### Determination of the share of Al replaced by In at which Al2GaAsP2 (Cm) attains a target mean nearest-neighbour distance

Calculations with r2SCAN in VASP were used to establish the share of Al replaced by In at which Al2GaAsP2 (Cm) attained a mean nearest-neighbour distance of 2.41 Å, with a tolerance of 0.01 Å. The grid of settings comprised 0, 25, 50, 75 and 100 % only.

Starting at 25 %, we obtained 2.39 Å. The result fell short of the target. With only one point available, the direction of change was unknown, and a further run at 0 % gave 2.38 Å. A straight line through the last two runs reached the target at about 75 %. The nearest available setting was 75 %, which gave 2.45 Å. Because the target fell between the results for 25 % and 75 %, the search continued at 50 %, which lies between them. The result was 2.41 Å. This agreed with the target of 2.41 Å within the tolerance, and no more runs were needed after four runs.